Picking one of the crystals that contain tellurium by its mean nearest-neighbour distance

Among 9 crystals that contain tellurium, we looked for one with a mean nearest-neighbour distance of 3.0535 Å, within 0.0500 Å. The mean nearest-neighbour distance was calculated with PBE in the unnamed plane-wave code, candidate by candidate.

We already had the mean atomic mass of all candidates. Here it is.

```
candidate	mean atomic mass (u)
ZnTe (wurtzite)	96
Mg2Zn2TeSe3 (P3m1)	68
MoTe3O12 (P4/m)	42
MnSn3Te4 (Pm-3m)	115
Ba3Zr2Te7 (I4/mmm)	124
W2TeO9 (Cmmm)	53
GeSnTe2 (C2/m)	112
Cs2LaYZn2Te6 (C2/m)	116
Pb4Te2SeS (Fmmm)	149
```

Earlier results for crystals that contain tellurium showed a pattern. Those with a higher mean atomic mass mostly had a larger mean nearest-neighbour distance. This guided the choice. MnSn3Te4 was calculated first. The mean nearest-neighbour distance was 3.1405 Å. Above the target. A crystal with a lower mean atomic mass was needed. We took GeSnTe2 (112 u), which gave 3.0462 Å. This was the one. It met the target of 3.0535 Å, and the search ended after two runs.